The candidates are 9 crystals of three elements. The goal is a band gap of 3.320 eV, within 0.100 eV. Each candidate is calculated separately with PBE in GPAW 26.7.0 with local orbitals. The mean atomic mass of every candidate is already known and is listed below.

| candidate | structure | mean atomic mass (u) |
|---|---|---|
| Fe4Si3Sn | R3 | 53.3 |
| TaPbSe2 | P-6m2 | 136.5 |
| Si3GeO8 | P2/m | 23.7 |
| GaAlSb2 | Cm | 85.1 |
| MgBeSe4 | P2_1/c | 58.2 |
| HfZnO3 | R3c | 58.4 |
| HfSiO4 | F-43m | 45.1 |
| Al3InSb4 | Amm2 | 85.4 |
| TlAgSe | Pnma | 130.4 |

Among crystals of three elements, a higher mean atomic mass mostly goes with a smaller band gap. The search uses this to choose the next candidate.

The search begins with TlAgSe, which gives a band gap of 0.617 eV. Since the value is too low, the next crystal needs a lower mean atomic mass. Al3InSb4 has a mean atomic mass of 85.4 u. Its calculated value is 0.703 eV. The result lies below the target. The search moves to a lower mean atomic mass. The next candidate is Si3GeO8, with 23.7 u. It yields 3.300 eV. The target of 3.320 eV is met by this crystal. The search stops after three runs.